The aim was to find the share of Se replaced by S at which the formation energy of Mg5TeSe4 (I4/m) reached -1.315 eV/atom within 0.004 eV/atom. This was determined from HSE06 calculations in VASP. The grid of settings comprised 0, 25, 50, 75 and 100 % only.

The initial setting was 0 %, giving -1.295 eV/atom. Since the result from the extreme setting used first was too high, all remaining candidates lay on one side of it. The run with 50 % followed and yielded -1.334 eV/atom. A straight line through the last two runs reached the target at about 26 %. The nearest available setting was 25 %, which gave -1.313 eV/atom. The result met the target of -1.315 eV/atom within the tolerance, so no further runs were made.